We're looking among 8 crystals of space group Pmm2 that contain phosphorus for one with a transverse speed of sound of 2.266 km/s, to within 0.070 km/s. We work through them one by one, using PET-MAD-S 1.6 in UPET.

Here is the volume per atom of each candidate, from earlier calculations:

<table>
<tr><th>candidate</th><th>volume per atom (Å³)</th></tr>
<tr><td>B4SbAsP2</td><td>13.58</td></tr>
<tr><td>GaTlAsP</td><td>25.13</td></tr>
<tr><td>TaVP2</td><td>14.53</td></tr>
<tr><td>Ga4SbAsP2</td><td>22.85</td></tr>
<tr><td>In4SbAsP2</td><td>28.49</td></tr>
<tr><td>Al3InSbP3</td><td>23.84</td></tr>
<tr><td>Al4SbAsP2</td><td>23.17</td></tr>
<tr><td>GaBAsP</td><td>16.71</td></tr>
</table>

Here's a helpful pattern: among crystals of space group Pmm2 that contain phosphorus, the volume per atom and the transverse speed of sound tend to move in opposite directions. A larger volume per atom mostly means a lower transverse speed of sound.

We start with Al3InSbP3, and its transverse speed of sound comes out at 3.154 km/s.

The value being too high, the search turns to In4SbAsP2, which has a larger volume per atom (28.49 Å³). Its calculated value is 2.217 km/s.

That's within the tolerance of the target, so we have found our crystal.